We look for the number of layers at which SnSeS (P3m1) has a minimum direct gap of 1.89 eV. A result within 0.03 eV of this counts as a match. All runs use HSE06@PBE in GPAW 26.7.0. The crystal structures used here were relaxed beforehand with a different method, PBE+D3(BJ). To answer this, we work with a short list of settings: 1, 2, 3 and 4 layers. No other settings can be used for the runs.

We begin at 3 layers. This first run gives 1.70 eV. The value is below the target. With only one result, we do not yet know which direction raises it, so we try 2 layers next and get 1.88 eV. This is close enough to the target of 1.89 eV, so the search ends after two runs.